Among 12 crystals that contain bismuth, one with a minimum direct gap of 0.9 eV within 0.1 eV is the goal. We compute the minimum direct gap candidate by candidate with HSE06 in VASP. Before these calculations, the crystal structures had been relaxed with PBEsol. Each candidate's mean atomic mass is known in advance, as the following table shows.

```
candidate,mean atomic mass (u)
MgBi2O6 (C2/m),59.81
Li2BiPO6 (R3),34.98
BiVO4 (I4_1/amd),53.99
Ca3Bi2 (P-3m1),107.64
KTi2BiO6 (I-42m),43.98
AlFe2BiO6 (R3),44.36
ScBiO3 (P3m1),60.39
AgBiS2 (R-3m),95.24
NaTi2BiO6 (I-42m),42.37
Bi2SeO2 (I4/mmm),105.79
CdSnBiP (R3m),117.77
BiSbTe2Se (C2),132.98
```

Among crystals that contain bismuth, a higher mean atomic mass mostly goes with a smaller minimum direct gap, as earlier results show. The search uses this to pick candidates.

We begin with Li2BiPO6 and obtain 2.9 eV. That is too high, so the next candidate has a higher mean atomic mass: AgBiS2, at 95.24 u. It gives 2.8 eV. Since the value is too high, the search moves to CdSnBiP, whose mean atomic mass is higher at 117.77 u. Its result is 0.3 eV. A straight line through the last two results puts the target at a mean atomic mass of about 112.36 u. Of the candidates left, Ca3Bi2 comes nearest with 107.64 u, and it gives 0.8 eV. This crystal is the one the search looks for, so the search ends.